At which biaxial strain in the (0001) plane does GaPO4 (P3_121) have an in-plane stress of 1.3 GPa, within 0.1 GPa? To find out, we run PBE calculations in VASP at several settings. Calculations are available only at -2, -1, +1 and +2 %, so the answer has to be chosen from among these settings.

The first run, at −1 %, gives −0.7 GPa. As the value we have is too low, we use the fact that more stretching needs more tensile stress to decide where to go next. This points to +2 %, for which the calculation gives 1.3 GPa. The result agrees with 1.3 GPa to within the tolerance, and no further runs are needed.